In this example we search 12 films with (001) faces that contain oxygen for an ionisation energy of 6.034 eV, allowing 0.100 eV, and we calculate the ionisation energy of one candidate at a time with PBE in VASP. The crystal structures used here had been relaxed beforehand with PBEsol.

Before starting, we list the band gap of each candidate, which is known from earlier calculations.

| candidate | crystal structure | film | band gap (eV) |
|---|---|---|---|
| SiO2(001) | rutile | 6.7 Å | 2.4 |
| ZrSiO4(001) | I4_1/a | 7.8 Å | 4.2 |
| TiSiO4(001) | P2_1 | 4.8 Å | 0.9 |
| SiGeN2O(001) | P2_1 | 14.4 Å | 2.8 |
| MgTi2O5(001) | Cmcm | 10.0 Å | 2.3 |
| MoPbO4(001) | I4_1/a | 12.0 Å | 2.5 |
| La2O3(001) | P-3m1 | 18.1 Å | 4.0 |
| ZrTiO4(001) | I4_1/a | 7.8 Å | 3.1 |
| ZrO2(001) | – | 8 Å, O at the surface | 4.0 |
| HfTiO4(001) | P2/c | 5.0 Å | 2.9 |
| Sr2TiO4(001) | I4/mmm | 18.8 Å | 2.0 |
| Mg5Zn2O7(001) | C2/m | 13.2 Å | 2.0 |

Earlier results for films with (001) faces that contain oxygen show that those with a larger band gap mostly have a higher ionisation energy, and this guides our choice among the candidates.

For the first candidate, SiGeN2O(001), the ionisation energy comes to 6.473 eV.

Since the result is too high, SiO2(001) comes next. Its band gap of 2.4 eV is smaller. The calculation gives 6.799 eV.

The result for SiO2(001) moved away from the target, against the rule of thumb, so the band gap is evidently not all that counts. We nevertheless continue the search. As the last result is too high, we pick Mg5Zn2O7(001), whose band gap of 2.0 eV is smaller, and find 4.463 eV.

If we draw a straight line through the last two results, the target falls at a band gap of roughly 2.3 eV. The closest remaining candidate is MgTi2O5(001), at 2.3 eV, which yields 6.086 eV.

With this result inside the tolerance, we have found the crystal we were looking for.